**Searching among crystals of space group C2/m for a target shear modulus**

Here the search runs over 10 crystals of space group C2/m, seeking a shear modulus of 28.92 GPa within 3.00 GPa. We compute one candidate at a time, with SevenNet-0 in SevenNet. The volume per atom of each candidate is known from earlier calculations and is listed below.

```
candidate,volume per atom (Å³)
WMo3N4,10.24
TiV2CrO8,12.45
HfZn3AlGa2,18.34
Na2VFeO4,11.03
Cu2PtRh,13.65
Sc5AlN6,11.01
AlGaFe2F10,12.81
TaCd2N3,12.95
ZrTaSi4,15.87
MgHfZnSe4,24.22
```

Earlier results for crystals of space group C2/m show that those with a larger volume per atom mostly have a lower shear modulus. This guides the choice of the next candidate. The first candidate is ZrTaSi4, with a shear modulus of 47.89 GPa. The value exceeds the target, so we turn to a crystal with a larger volume per atom. For HfZn3AlGa2, at 18.34 Å³, the result is 29.81 GPa. So this crystal is the answer, matching 28.92 GPa closely enough.